A target volume per atom among crystals of space group I4mm that contain germanium

This search goes through 12 crystals of space group I4mm that contain germanium for a volume per atom of 14.158 Å³, within 0.300 Å³. PBEsol calculations in GPAW 26.7.0 treat one candidate at a time.

The mean atomic mass of each candidate is already known:

```
candidate       mean atomic mass (u)
Cu8Si3Ge                       55.44
LaIrGe3                       109.80
TaNb3Ge4Sn2Sb2                102.59
SrPtGe3                       100.12
CsPtGe3                       109.18
ZrTiGe2O6                      38.03
BaAuSi2Ge                      92.62
MoSiGe                         65.55
SrNiGe3                        72.84
NaRhGe3                        68.76
SrPdGe3                        82.39
MgRhGe3                        69.02
```

In earlier results for crystals of space group I4mm that contain germanium, mean atomic mass and volume per atom mostly rise together. A candidate with a higher mean atomic mass is therefore expected to have a larger volume per atom.

1. Starting with SrNiGe3 gives 18.643 Å³.
2. The last result is too high. A lower mean atomic mass points to ZrTiGe2O6 (38.03 u), which gives 13.098 Å³.
3. That is too low, so the next candidate has a higher mean atomic mass: Cu8Si3Ge, at 55.44 u. It gives 12.841 Å³.
4. The result for Cu8Si3Ge moved away from the target, against the rule of thumb. So the mean atomic mass is not all that counts. The search continues. Since the value is too low, MoSiGe is tried next for its higher mean atomic mass of 65.55 u. It gives 14.069 Å³.

The result lies within the tolerance, so this is the crystal being sought.